### Setting the biaxial strain in the (001) plane to reach a target volume per atom in Ti2N (rutile)

This section finds the biaxial strain in the (001) plane that gives Ti2N (rutile) a volume per atom of 12.48 Å³, within 0.03 Å³. All runs used PBEsol as implemented in the unnamed code. Only 0, +1.2, +2.4 and +3.6 % are available as settings for the runs.

Starting at 0 %, we obtain 12.03 Å³. The current result is too low. Because stretching a crystal usually gives it more volume, the search moved to +2.4 %, which gave 12.48 Å³. This lies within the tolerance, which ends the search after two runs.